**Search over pressure for a target mean nearest-neighbour distance in LaSc2SbO6 (R32)**

For LaSc2SbO6 (R32), we vary the pressure until the mean nearest-neighbour distance matches 2.089 Å within 0.003 Å. All runs use PBEsol in VASP 6.6.1. The available settings are limited to 0, 4, 8, 12 and 16 GPa.

The first run, at 0 GPa, gives 2.119 Å. We know that pressure usually brings the atoms closer together. As the present value is too high, the search continues with 4 GPa and obtains 2.103 Å.

A linear estimate from the last two runs places the target near 7.5 GPa. We run the closest available setting, 8 GPa, and obtain 2.089 Å. The search therefore ends after three runs, since the result falls within the tolerance.